This search goes through 15 crystals that contain yttrium to find one with a formation energy of -3.2759 eV/atom, within 0.1000 eV/atom. The formation energy is calculated with PBE in the unnamed plane-wave code, one candidate at a time.

Earlier calculations give the mean nearest-neighbour distance of each candidate, listed in the table below.

| candidate | mean nearest-neighbour distance (Å) |
|---|---|
| YAl6GaO12 (P1) | 1.824 |
| RbYV2O6 (P4/mmm) | 2.071 |
| La2YScO6 (Pm) | 2.155 |
| Sr3YSi8 (R32) | 2.647 |
| YScSn (I4/mmm) | 3.106 |
| KYAg8 (C2/m) | 2.879 |
| YAl2InN4 (Cmmm) | 2.240 |
| Y2Si2O7 (C2/m) | 1.755 |
| Y4BiSb3 (Pm-3m) | 3.118 |
| Y2Sc3N5 (I4/mmm) | 2.254 |
| YScO3 (I4/mcm) | 2.111 |
| YSc2Al2InN6 (P1) | 1.993 |
| Y3Au3SeS5 (R3) | 2.599 |
| YMgBiSb (P4/nmm) | 3.107 |
| YInN2 (Imm2) | 2.355 |

Among crystals that contain yttrium, those with a larger mean nearest-neighbour distance have mostly shown a higher formation energy in earlier results. That rule guides the choice here.

Starting with YAl6GaO12, the calculation yields -2.8343 eV/atom.

Because the result is too high, we choose Y2Si2O7, whose mean nearest-neighbour distance of 1.755 Å is smaller. Its result is -3.2252 eV/atom.

This is the crystal we were looking for, so the search is finished.